## Which strain along [110] under uniaxial stress gives InP (zinc blende) the wanted transverse strain

The question was at which strain along [110] under uniaxial stress the transverse strain of InP (zinc blende) reached 0.7 %, within 0.1 %. We answered it with Vashishta calculations in LAMMPS. Runs were possible only at -2.4, -1.2, +1.2 and +2.4 %.

The first run was at +2.4 %. It gave −0.7 %.

We had a value that was too low. The physics was clear: a crystal that is stretched in one direction usually shrinks across it. So −1.2 % came next. Its result was 0.4 %.

A linear estimate put the target at about −2.2 %. The next run used −2.4 %, the nearest setting. Result: 0.7 %.

That fell within the tolerance. No further run was needed.